For 12 selenium vacancies, the question is which one has a defect formation energy of 2.44 eV within 0.04 eV. Runs use rev-vdW-DF2 with VASP, one crystal at a time. Earlier calculations give the maximum shift of a host atom of each candidate, listed below.

```
candidate   crystal structure                                                                                 defect  max. shift of a host atom (Å)
MoSeS                   P-6m2                                                           Se vacancy, cell of 23 atoms                            0.1
W2TeSe3                  C2/m                                             Se vacancy (site 3 of 3), cell of 23 atoms                            0.1
PdPtSe2S2                P2_1                                             Se vacancy (site 1 of 2), cell of 23 atoms                            0.4
TaNbW2Se8                Pmm2                                             Se vacancy (site 1 of 4), cell of 23 atoms                            0.4
ZrHfSe4                 P-3m1  Se vacancy (next to 3 Zr), +1.5% biaxial strain in the (0001) plane, cell of 23 atoms                            0.1
NbW3Se8                  Pmm2                                             Se vacancy (site 4 of 4), cell of 23 atoms                            0.2
Zr2HfTaSe8               P2/m                                   Se vacancy (next to 2 Hf and 1 Zr), cell of 23 atoms                            0.1
Mo4Te4Se3S                 Pm                                             Se vacancy (site 1 of 3), cell of 23 atoms                            0.1
NbMoSe4                 P-6m2                                            Se vacancy (next to 3 Mo), cell of 23 atoms                            0.0
ZrSeS                    P3m1                                                           Se vacancy, cell of 26 atoms                            0.3
TaWSe4                  P-6m2                                             Se vacancy (next to 3 W), cell of 23 atoms                            0.1
W3MoTe4Se4               P3m1                                             Se vacancy (site 1 of 4), cell of 35 atoms                            0.1
```

The candidates are selenium vacancies. Earlier results for selenium vacancies indicate that a larger maximum shift of a host atom mostly comes with a lower defect formation energy, and this guides which candidate is tried.

The search begins with the Se vacancy in W2TeSe3, whose defect formation energy comes out at 3.32 eV.

Too high: the search moves to a larger maximum shift of a host atom, choosing the Se vacancy in PdPtSe2S2 (0.4 Å). The result is 2.44 eV.

The value lies within the tolerance, so this crystal is the answer to the search.